Search over shear strain between [110] and [001] for a wanted band gap of AlP (zinc blende)

Runs with HSE06 in VASP were made to find the shear strain between [110] and [001] at which AlP (zinc blende) had a band gap of 2.11 eV, within 0.01 eV. The crystal structures had been relaxed with PBEsol before these calculations. Only the settings 0, +1.2, +2.4 and +3.6 % were available for the runs.

At 0 %, the first run gave 2.31 eV.

A value that was too high came from the first run, which had used the setting at the end of the range. The search therefore continued with +1.2 % on the only side left, and this run gave 2.25 eV.

Following a straight line through the last two points, the target was expected at about +4.0 %. The next run, at +3.6 %, gave 2.11 eV.

With the result within the tolerance around the target of 2.11 eV, the search was complete after three runs.